The question here is at which pressure the lattice parameter a of Co2Ni2RuSi10 (R3m) reaches 3.76 Å, within 0.01 Å. Calculations with PET-OMat-S in UPET 0.3.1 answer it. One thing to be aware of is that the setting cannot be varied freely. Runs are possible at 0, 3, 6 and 12 GPa and at no other values.

At 0 GPa, the starting point, the result is 3.81 Å.

The current result is too high, and pressure usually shortens the lattice parameters. Putting those two together, the next setting to try was 6 GPa. It gave 3.77 Å. That is within the tolerance, so the search stops here.